Calculations with PET-OMAD-S in UPET were used to determine at which biaxial strain in the (0001) plane the volume per atom of Zn4TeSe2S (P3m1) comes to 22.7 Å³, within 0.1 Å³. Runs are available at -2, -1, 0, +1 and +2 % and at no other settings, which means the setting in question can only be one of these.

The first run, at 0 %, gives 22.9 Å³.

It is known that stretching a crystal usually gives it more volume. With the current value too high, this pointed the search toward −2 %, and the run there gave 22.3 Å³.

A straight line through the last two runs reaches the target at about −0.7 %, so the nearest available setting, −1 %, is taken next and gives 22.6 Å³.

That is close enough to 22.7 Å³ to fall within the tolerance, and no further runs were needed.